We have 11 sheets that contain tantalum and want one whose work function is 5.600 eV, give or take 0.040 eV. The work function is calculated with PBEsol in GPAW, one candidate at a time.

From previous calculations we know the mean nearest-neighbour distance for every candidate. Here they are:

```
candidate   mean nearest-neighbour distance (Å)
TaTeSe                                    2.637
HfTaTeSeS2                                2.552
Ta2SiSe2                                  2.548
Ta3SnSe8                                  2.598
ZrTaMoTe6                                 2.762
TaSnSe2S2                                 2.518
TaNbSe2O2                                 2.248
TaWSe2S2                                  2.456
Ta2SiTe2                                  2.629
HfTaSe2S2                                 2.517
Ta2SiS2                                   2.498
```

For sheets that contain tantalum, past results suggest that a smaller work function usually comes with a larger mean nearest-neighbour distance. We pick candidates with that in mind.

Our first calculation, for ZrTaMoTe6, gives 4.679 eV.

To bring the value up to the target, we chose a crystal with a smaller mean nearest-neighbour distance, namely Ta2SiS2 at 2.498 Å. The result is 5.077 eV.

That is too low, so we moved to a crystal with a smaller mean nearest-neighbour distance: TaNbSe2O2, at 2.248 Å. It gives 5.934 eV.

That is too high, so we moved to a crystal with a larger mean nearest-neighbour distance: TaWSe2S2, at 2.456 Å. It gives 5.615 eV.

With that, we have found the crystal we wanted, and no further candidates need checking.